We look for a maximum zone-centre phonon frequency without LO shift of 1166.0 cm⁻¹, within 40.0 cm⁻¹, among 10 crystals that contain calcium. Each candidate gets its own PET-OMat-S calculation in UPET.

The bulk modulus of every candidate has been calculated before. These values appear in the table.

| candidate | bulk modulus (GPa) |
|---|---|
| Ca3Ag3SbP2 (P-6) | 58.1 |
| BaCa7Zn4S12 (Pm) | 48.6 |
| Ca2MgCdPd (Imm2) | 40.3 |
| Ca2ZnGe3H2 (Pm) | 46.3 |
| SrCa2As2 (P-3m1) | 36.1 |
| CaTiGa4 (P6/mmm) | 60.2 |
| CsRbCa2Cl6 (P4/mmm) | 23.9 |
| SrCaAsCl (Pmmm) | 35.8 |
| BaCaMn2O6 (P4/mmm) | 119.1 |
| CaPtB2O6 (R-3) | 120.2 |

For crystals that contain calcium, bulk modulus and maximum zone-centre phonon frequency without LO shift mostly rise together in earlier results. A higher bulk modulus thus points to a higher maximum zone-centre phonon frequency without LO shift. This rule is limited to crystals that contain calcium.

The first candidate is Ca3Ag3SbP2. Its maximum zone-centre phonon frequency without LO shift comes out at 225.3 cm⁻¹. Below target. We move to a higher bulk modulus and calculate CaPtB2O6, at 120.2 GPa. This gives 1234.5 cm⁻¹. The last two results, joined by a straight line, suggest a bulk modulus of about 116.0 GPa. Next is BaCaMn2O6, whose bulk modulus of 119.1 GPa comes nearest. It gives 529.4 cm⁻¹. The search ends without a match. The results so far and the search rule place the wanted bulk modulus between 119.1 GPa and 120.2 GPa. None of the untried candidates falls in that range. The closest result was 1234.5 cm⁻¹, for CaPtB2O6.